Tuning the mean nearest-neighbour distance of In2AsP (P-4m2) by biaxial strain in the (001) plane

The mean nearest-neighbour distance of In2AsP (P-4m2) should come to 2.554 Å, within 0.002 Å. The biaxial strain in the (001) plane that achieves this is sought with LDA in Quantum ESPRESSO 7.5. The available settings are -1, 0, +1 and +2 %, and nothing in between can be run.

A first calculation at 0 % returns 2.557 Å. The value so far is too high. Since stretching a crystal usually moves its atoms apart, the next setting is -1 %. It gives 2.549 Å. With -1 % and 0 % adjacent and the target of 2.554 Å between their results, the search can go no further. Each misses the tolerance. The closer one is 0 %, giving 2.557 Å. A line through both results meets the target at about -0.4 %.